Which pressure gives BeTe (zinc blende) a mean nearest-neighbour distance of 2.38 Å, to a tolerance of 0.01 Å? Runs with PET-OMAD-S in UPET settle the question. Only the settings 0, 2, 4 and 6 GPa may be used for the runs.

At 0 GPa, the starting point, the result is 2.43 Å. The last value was too high, and pressure usually brings the atoms closer together. Accordingly, 4 GPa is tried next and yields 2.38 Å. That result lies within the tolerance, and the search is complete.